Sought: the biaxial strain in the (010) plane that gives MnZnS2 (Cm) a maximum atomic spin moment of 4.058 μB ± 0.005 μB. Method: PBEsol. Program: SIESTA. Calculations are available only at -2, -1, 0, +1 and +2 %.

At 0 %, the calculation yields 4.099 μB. The result lies above the target. To find out which way the value moves, a run at −1 % is made, giving 4.077 μB. A straight line through the last two runs reaches the target at about −1.9 %. The nearest available setting is −2 %, which gives 4.056 μB. This satisfies the tolerance for the target value 4.058 μB, and the search ends after three runs.